Exercise: adjusting the share of N replaced by P to set the mean nearest-neighbour distance of WN2 (P-6m2)

The task is to find the share of N replaced by P at which WN2 (P-6m2) has a mean nearest-neighbour distance of 2.277 Å, within 0.030 Å. The calculations are carried out with PET-OMat-S in UPET. Calculations are possible at 0, 25, 50, 75 and 100 %, but not at any setting in between.

The first run, at 50 %, gives 1.848 Å. The result is below the target. To find which way to go, we make a second run at 0 %, which gives 1.649 Å. The value moved away from the target. Trying 75 %, on the other side, gives 2.046 Å. Not far enough yet, so the next run goes further, to 100 %. The result is 2.279 Å. That is within the tolerance, so the search finishes after four runs. If we interpolate between the runs, exactly 2.277 Å corresponds to about 99.8 %.